### Finding a target density among crystals that contain chlorine

Using VASP 6.6.1 with PBE, candidates from 9 crystals that contain chlorine are calculated one by one until one has a density of 3.768 g/cm³ within 0.100 g/cm³.

The table below lists the mean atomic mass of each candidate, which is already known.

| candidate | structure | mean atomic mass (u) |
|---|---|---|
| GeCl2 | P6/mmm | 47.8 |
| HfHCl3 | cubic perovskite | 57.2 |
| Al4Cl | Im-3m | 28.7 |
| H3ClO | R3m | 10.9 |
| MgAl2Cl2 | P-3m1 | 29.8 |
| ScI2Cl | P6/mmm | 83.6 |
| Tl3ICl2 | P4/mmm | 135.2 |
| LiCl2 | P6/mmm | 25.9 |
| In3Cl | Cu3Au type | 95.0 |

Earlier results for crystals that contain chlorine show that those with a higher mean atomic mass mostly have a higher density. This guides the choice.

The first candidate is In3Cl, and its density comes out as 5.555 g/cm³. That is too high, so a crystal with a lower mean atomic mass is next: HfHCl3, whose mean atomic mass is 57.2 u. It gives 3.982 g/cm³. Drawing a straight line through the last two points suggests a mean atomic mass of roughly 52.1 u, so GeCl2 (47.8 u) is next. It gives 3.726 g/cm³. With a result matching 3.768 g/cm³, this crystal is the one looked for. It took three runs.